Which of 8 crystals that contain tin has a density of 4.43 g/cm³, to within 0.09 g/cm³? The density is calculated for one candidate at a time, with rev-vdW-DF2 in VASP. For every candidate, the mean atomic mass is already known and is given in the following table.

| candidate | structure | mean atomic mass (u) |
|---|---|---|
| Sn8TeS7 | Cm | 81 |
| Ge3SnTeSe2S | Pm | 82 |
| Ge3SnS4 | Pm | 58 |
| Cd3Sn5O8 | P4mm | 66 |
| Sn2Pb2Se3S | Pm | 115 |
| GeSnS4 | P-3m1 | 53 |
| GeSnTe4 | P-3m1 | 117 |
| TiSn3Se7S | Pm | 82 |

Earlier results for crystals that contain tin show that those with a higher mean atomic mass mostly have a higher density, and we use this to guide the choice. For Sn8TeS7, the first candidate, the calculated density is 5.21 g/cm³. Too high. A lower mean atomic mass should help, so Cd3Sn5O8 is next, with a mean atomic mass of 66 u. It gives 5.96 g/cm³. Contrary to the rule of thumb, Cd3Sn5O8 takes us further from the target. Clearly the mean atomic mass does not decide everything, but we carry on. To bring the value down, we pick a crystal with a lower mean atomic mass: GeSnS4, at 53 u. This gives 4.14 g/cm³. A straight line through the last two results puts the target at a mean atomic mass of about 55 u. Of the remaining candidates, Ge3SnS4 comes nearest (58 u), and it gives 4.42 g/cm³. That matches the target of 4.43 g/cm³ within the tolerance, and the search is complete after four runs.